Using EAM as run in LAMMPS, calculations are performed for Ru (hcp) at several values of the strain along [11-20] under uniaxial stress until its uniaxial stress lies within 0.50 GPa of -3.30 GPa. The calculations are possible at the settings -1.5, -0.75, +0.75 and +1.5 % and at no others.

As a starting point, a run at +1.5 % yields 3.69 GPa. More stretching needs more tensile stress, as is known from physics. With the current value too high, this fixes the side on which the next setting lies, and -0.75 % was therefore run. Its result was -3.51 GPa. This is within the tolerance, and the search ends here after two runs.